Runs with HSE06@PBE in GPAW 26.7.0 determine at which strain along [100] under uniaxial stress the minimum direct gap of Si2N2O (Cmc2_1) comes to 6.539 eV, within 0.020 eV. The crystal structures had been relaxed with PBE before these calculations. No settings other than -2, -1, 0, +1 and +2 % are available for runs.

The first run, at 0 %, gives 6.398 eV. The result lies below the target, and a single run gives no direction. The run at +2 % gives 6.204 eV. Taking the last two runs as a straight line, the target falls at about -1.5 %. The closest setting available, -1 %, yields 6.474 eV. The last two runs, joined by a straight line, put the target at about -1.7 %. The run at -2 %, nearest available, gives 6.541 eV. This is within the tolerance. The search is complete after four runs.